Target: density of 6.67 g/cm³, tolerance 0.10 g/cm³, among 10 crystals that contain oxygen. Density is computed per candidate, using PBEsol in CP2K. Mean atomic mass is already known for all candidates:

```
candidate   structure  mean atomic mass (u)
HfTi2Pb3O9       Pmm2                 69.32
Ru3WO8           Cmmm                 51.25
Ba2ZrGeO6       Fm-3m                 53.45
NaLaSn2O6       I-42m                 49.53
ZrTiPb2O6        Amm2                 64.95
LaTaO4          I-4m2                 63.98
HfGeO4           Amm2                 52.52
BaAl2SnO6         R32                 40.60
Hf2GeO6          Immm                 58.40
VGaPb2O6       P4/mmm                 63.11
```

Earlier results on crystals that contain oxygen show a trend: where mean atomic mass is higher, density is mostly higher. Candidates are chosen with this in mind. The first crystal calculated is VGaPb2O6, with a density of 8.78 g/cm³. The result is above target, so Ba2ZrGeO6, with a lower mean atomic mass of 53.45 u, is next. It gives 6.59 g/cm³. This crystal meets the target within tolerance. The search stops here.